Among 9 crystals with the wurtzite structure, I searched for one whose c-axis lattice thermal conductivity at 300 K equals 70 W/(m K) to within 2 W/(m K), using PET-OMAD-S calculations in UPET, one candidate at a time.

Each candidate's transverse speed of sound was already available from earlier calculations. I list them here.

| candidate | transverse speed of sound (km/s) |
|---|---|
| BeTe | 2.808 |
| CdTe | 1.499 |
| MgTe | 1.745 |
| BN | 10.140 |
| CdSe | 1.587 |
| AlP | 4.139 |
| ZnTe | 2.018 |
| CdS | 1.851 |
| AlAs | 3.091 |

Earlier results for crystals with the wurtzite structure show that those with a higher transverse speed of sound mostly have a higher c-axis lattice thermal conductivity at 300 K. I used this to guide the choice of the next candidate.

For the first candidate, CdTe, the calculation gives 6 W/(m K). Since the result falls short of the target, the next candidate has a higher transverse speed of sound. I took ZnTe (2.018 km/s) and obtained 19 W/(m K). A linear estimate from the last two points gives a transverse speed of sound of about 4.054 km/s, so I chose AlP, whose transverse speed of sound of 4.139 km/s is the nearest among the remaining candidates. This gives 69 W/(m K). This meets the target: AlP has 69 W/(m K), and I stopped after three runs.